Search for a target Young's modulus among crystals that contain selenium

Which of 8 crystals that contain selenium comes to a Young's modulus of 42.14 GPa, within 1.00 GPa, was determined through successive SevenNet-l3i5+D3(BJ) calculations in SevenNet 0.13.0, one candidate per run. The candidates and their formation energy, as known from earlier calculations, are set out below.

| candidate | formation energy (eV/atom) |
|---|---|
| Mo4Te3SeS4 (Cm) | -0.653 |
| Al2Ga6TeSe7 (P3m1) | -0.544 |
| Ga8Te3Se3S2 (Pm) | -0.487 |
| GaIn7Se8 (Cm) | -0.488 |
| TiPtSe2S2 (Pm) | -0.829 |
| Zn4Cd3Se3S4 (R3m) | -0.691 |
| SrSe (rock salt) | -2.118 |
| Ga7InSe8 (Cm) | -0.545 |

Among crystals that contain selenium, a higher formation energy has in earlier results mostly gone with a lower Young's modulus, which served as a guide in choosing the next candidate.

The first candidate is Zn4Cd3Se3S4, whose Young's modulus comes out as 43.54 GPa. Since the value exceeds the target, the next candidate is Mo4Te3SeS4, whose formation energy is higher at -0.653 eV/atom. Its result is 41.87 GPa. Its result meets the target of 42.14 GPa within the tolerance, which identifies it as the crystal sought.